Using r2SCAN in GPAW 26.7.0, we looked for the biaxial strain in its plane at which the ionisation energy of TlBr (single layer) equals 5.766 eV to within 0.010 eV. The crystal structures used here had been relaxed beforehand with PBE. The calculations can only be carried out at 0, +0.8, +1.6 and +3.2 %, so the answer has to come from among these settings.

Starting from 0 %, the result is 5.700 eV.
Since the extreme setting we began with gave a value that was too low, the search could only proceed in one direction. Running +1.6 % next gave 5.838 eV.
Drawing a straight line through the last two results puts the target near +0.77 %, so we run at +0.8 %, the closest setting available, and get 5.772 eV.
With that, the result sits within the tolerance of the target, and the search closes after three runs.